This entry follows a search through 12 crystals of space group Pm that contain copper for a net spin moment per atom of 0.64 μB, within 0.02 μB. Each candidate is calculated in turn with PBEsol, using VASP. The volume per atom of every candidate is already known from earlier calculations:

```
candidate     volume per atom (Å³)
MgZn2CuO4                    11.74
Al3CoNiCu                    11.95
Al5CoCuPt2Ir                 13.23
Al2Ni2Cu3Ag3                 13.51
Co6NiCu                      10.49
Mg2CdCuO4                    12.72
MnAl5Co2CuPt                 12.36
CoCu4Ag                      12.13
Mg3Cu5O8                     11.36
Al2Co3Ni2Cu3                 11.40
Al2Co5Cu3                    11.35
ZnGa2In2CuO8                 11.66
```

In earlier results for crystals of space group Pm that contain copper, the ones with a larger volume per atom have mostly had a smaller net spin moment per atom. We use this to pick the next candidate.

The search begins with Mg2CdCuO4, at 0.12 μB.

Too low. We move to a smaller volume per atom and try Al2Co3Ni2Cu3 (11.40 Å³), which gives 0.46 μB.

From the last two results, a straight line suggests a volume per atom of roughly 10.70 Å³. We try Co6NiCu (10.49 Å³), the nearest remaining, and get 1.27 μB.

Drawing a straight line through the last two points, the target should sit near a volume per atom of 11.20 Å³. Al2Co5Cu3 is nearest among those left, with 11.35 Å³, and comes out at 0.65 μB.

That matches the target of 0.64 μB, so the search ends here.